Using LDA in SIESTA, we look for the biaxial strain in the (001) plane at which Hf2TiSiO8 (Cmm2) reaches a band gap of 2.05 eV, allowing 0.01 eV either way. These calculations start from structures that had already been relaxed with PBEsol. The available settings are -3, -2, -1 and 0 %, and no others can be run.

Starting at −2 %, we get 2.08 eV.

The value is too high, but one run does not show the direction. We try −1 % next and get 2.05 eV.

The target of 2.05 eV is met within the tolerance, and the search ends here.